## Finding the biaxial strain in the (010) plane that gives Si2N2O (Cmc2_1) a chosen density

What biaxial strain in the (010) plane gives Si2N2O (Cmc2_1) a density of 2.63 g/cm³, within 0.01 g/cm³? PBEsol calculations in Quantum ESPRESSO provide the answer. The choice is limited to 0, +1.2, +2.4 and +3.6 %, since runs are possible only there.

At 0 %, the first run gives 2.78 g/cm³.

The value so far is too high. Since stretching a crystal usually lowers its density, the next setting is +2.4 %, which gives 2.68 g/cm³.

Through the last two results, a straight line meets the target at about +3.6 %, so the next run is at +3.6 %. It gives 2.63 g/cm³.

The search therefore ends, since the result is within the tolerance.